**Solution sheet: transverse speed of sound of crystals that contain silicon**

Which of 14 crystals that contain silicon has a transverse speed of sound of 1.58 km/s, within 0.10 km/s? The transverse speed of sound is calculated for one candidate at a time, with PET-OMAD-S in UPET.

The mean atomic mass of each candidate is already known:

| candidate | structure | mean atomic mass (u) |
|---|---|---|
| MgZn3Si4N8 | P1 | 28 |
| Ti3Ru4Si | Im-3m | 72 |
| Cd2Si | antifluorite | 84 |
| Pd4SiGe3 | Pm | 84 |
| HfTa2Si6 | C222 | 79 |
| V10SiPbB4 | I422 | 49 |
| TaNbSi2 | Amm2 | 83 |
| Si13Ge | R3 | 31 |
| SrSi2 | P4_132 | 48 |
| Si5Ge | I-4m2 | 36 |
| Si5Ge5Sn2 | Cm | 62 |
| Li4Al4Si3Ge | P-43m | 24 |
| Si8GeC7 | Pm | 24 |
| Si7Sn5 | P3m1 | 66 |

The rule for crystals that contain silicon is simple. A higher mean atomic mass mostly comes with a lower transverse speed of sound. So mean atomic mass guides the search.

The calculation for HfTa2Si6 comes first. It gives a transverse speed of sound of 3.62 km/s. The value is too high. A higher mean atomic mass should help, so we try Cd2Si (84 u). It gives 1.52 km/s. This crystal fits. The search stops here.